# Finding the strain along [001] under uniaxial stress that gives Rh (fcc) a chosen mean nearest-neighbour distance

This section looks for the strain along [001] under uniaxial stress at which the mean nearest-neighbour distance of Rh (fcc) comes to 2.699 Å (to within 0.001 Å). The calculations use PET-OMat-S in UPET. Runs are possible at -3, -2, -1 and 0 % and at no other settings.

The search starts at 0 %. The result there is 2.708 Å.

So far the result is too high. Given that stretching a crystal usually moves its atoms apart, the setting on the side indicated is -1 %, and it yields 2.699 Å. The value lies inside the tolerance, so the search finishes with two runs.